For B (R-3m), the aim is a band gap of 1.65 eV, within 0.02 eV, and the quantity to be varied is the strain along [1-100] under uniaxial stress. The calculations were carried out at the GLLB-SC level in GPAW. Structural relaxation had been carried out in advance with PBEsol. Calculations are, however, available only at -3, -1.5, 0, +1.5 and +3 %, so the answer must be drawn from these settings alone.

Starting at 0 %, one obtains 1.84 eV.

The result lies above the target, but one run cannot indicate the direction to move. A second run at -1.5 % gives 1.66 eV. With the target met to within the tolerance, nothing further is required.